## Selection of a crystal by Young's modulus from crystals of space group Pm-3m

We sought, among 12 crystals of space group Pm-3m, a crystal with a Young's modulus of 284.68 GPa to within 10.00 GPa. Candidates were calculated one after another with PBEsol using VASP.

Earlier calculations provide the volume per atom for all candidates, as summarised below.

| candidate | volume per atom (Å³) |
|---|---|
| HgPb3F8 | 16.26 |
| CsNa3I4 | 41.09 |
| ZnFe3C | 10.35 |
| Sc4CN3 | 11.49 |
| Sc4As3P | 19.44 |
| Ca3PbSe4 | 26.25 |
| Zr3TaC4 | 12.21 |
| Cd4S3O | 18.22 |
| ScRh3B | 13.50 |
| K8SeS3 | 33.94 |
| Cs3KH4 | 29.06 |
| Li8SO3 | 9.74 |

Earlier results establish a tendency within crystals of space group Pm-3m: those with a larger volume per atom mostly have a lower Young's modulus. The candidates were chosen with this in mind.

1. For Ca3PbSe4, the first candidate, the calculation yields 78.98 GPa.
2. The value lies below the target. The next candidate, Zr3TaC4, has a smaller volume per atom of 12.21 Å³ and gives 465.37 GPa.
3. Fitting a straight line to the last two points, the target corresponds to a volume per atom near 18.78 Å³. Cd4S3O, at 18.22 Å³, is the nearest candidate left and yields 102.97 GPa.
4. Linear estimation from the two most recent results points to a volume per atom of about 15.21 Å³. Among the remaining crystals, HgPb3F8, with 16.26 Å³, is closest and gave 61.87 GPa.
5. Contrary to the rule of thumb, the result for HgPb3F8 moved away from the target, indicating that the volume per atom is not the only factor. To raise the result, we selected a crystal with a smaller volume per atom: ScRh3B, at 13.50 Å³. Its calculation yields 280.93 GPa.

With the tolerance met, this crystal is identified as the one sought.